Among 12 crystals that contain selenium, we seek one with a minimum direct gap of 2.72 eV (within 0.05 eV). Candidates are calculated singly, with r2SCAN in GPAW 26.7.0, until one meets this. The geometries were not relaxed with the method used here but beforehand with r2SCAN+D3(BJ).

The candidates, with their known mean atomic mass, are listed in the following table.

\begin{tabular}{lrr}
\hline
candidate & structure & mean atomic mass (u) \\
\hline
SnSe2 & R-3m & 92.2 \\
GaInSe2 & P3m1 & 85.6 \\
Sn2Se3S & P2\_1/m & 84.4 \\
GaSe & P6\_3/mmc & 74.3 \\
BiSbTe2Se & P2/m & 133.0 \\
GeSnSe4 & P-3m1 & 84.5 \\
Mo2TeSeS2 & P3m1 & 77.1 \\
LiNbSe2O7 & Cmcm & 33.6 \\
ZrSnSe4 & P-3m1 & 87.6 \\
SnSeS & Pm & 76.6 \\
NbSeSBr2 & C2/m & 72.7 \\
ZnSe & wurtzite & 72.2 \\
\hline
\end{tabular}

For crystals that contain selenium, previous results indicate that the minimum direct gap is mostly smaller where the mean atomic mass is higher. The search makes use of this when choosing the next crystal.

Starting with NbSeSBr2, we obtain a minimum direct gap of 1.23 eV. Since the value falls short of the target, the next candidate should have a lower mean atomic mass. This is LiNbSe2O7, at 33.6 u, which yields 2.75 eV. That matches the target, 2.72 eV, and the search ends here.